Tuning the minimum direct gap of SnSeS (P3m1) through the number of layers

Calculations with VASP, using HSEsol, are employed to determine the number of layers at which the minimum direct gap of SnSeS (P3m1) equals 2.1 eV to within 0.1 eV. The calculations start from structures that had been relaxed with PBE+D3(BJ). Calculations are, however, available only at 1, 2, 3 and 5 layers, so the answer must be drawn from these settings alone.

We begin at 2 layers, which gives 1.9 eV. This is too low, and a single run does not show in which direction to proceed, so a second run is made at 5 layers. It gives 1.6 eV. The direction was wrong. A run at 1 layer, on the opposite side, gives 2.1 eV. With the target met to within the tolerance, nothing further is required.